## Pressure and the density of BaSrHf2O6 (P4/mmm)

The target was a density of 8.05 g/cm³, within 0.02 g/cm³, for BaSrHf2O6 (P4/mmm), to be reached by choosing the pressure. The calculations were done with PBE in Quantum ESPRESSO 7.5. The settings open to the runs were limited to 0, 2.5, 5, 7.5 and 10 GPa.

The starting point was 0 GPa, where the value came out as 7.71 g/cm³.

The value so far was too low. Since pressure raises the density, the next run used 5 GPa, which gave 7.94 g/cm³.

From the last two runs, a linear estimate placed the target near 7.4 GPa. The closest setting that could be used was 7.5 GPa, where the value was 8.05 g/cm³.

The run at 7.5 GPa gave 8.05 g/cm³, close enough to 8.05 g/cm³, so no further runs were made. The search took three runs.

All runs described above are listed below in the order in which they were carried out.

```
pressure (GPa)  density (g/cm³)
0                          7.71
5                          7.94
7.5                        8.05
```